A crystal with a density of 4.237 g/cm³ (tolerance 0.100 g/cm³) is sought among 11 crystals that contain aluminium. Each candidate is calculated in turn, using r2SCAN in VASP. For every candidate the mean atomic mass is known beforehand. It is given below.

```
candidate           mean atomic mass (u)
AlCuSe2 (R3m)                       62.1
Al5Ga3Sb3As5 (Cm)                   67.7
AlGaInBiSb4 (Ama2)                 113.4
Al4RuMo (Cmmm)                      50.8
Al3InP3N (Pmm2)                     37.8
Al2SbP3 (P3m1)                      44.8
AlGa4P4N (Cm)                       44.4
AlGa4In3P8 (Pm)                     56.1
AlP (NiAs type)                     29.0
Al2TeC (I-42d)                      48.4
AlW2N3 (P-6m2)                      72.8
```

In earlier results for crystals that contain aluminium, the density is mostly higher where the mean atomic mass is higher. This was taken as a guide for the search among crystals that contain aluminium. First run, AlW2N3: density 12.293 g/cm³. To bring the value down, AlP is calculated (mean atomic mass 29.0 u, lower): 3.021 g/cm³. Linear estimate: mean atomic mass about 34.7 u. The closest remaining candidate is Al3InP3N, at 37.8 u. Result: 3.415 g/cm³. From a straight line through the latest two points, a mean atomic mass of about 56.2 u is expected. AlGa4In3P8 (56.1 u) is calculated next: 4.189 g/cm³. This crystal is the one sought, and the search ends here.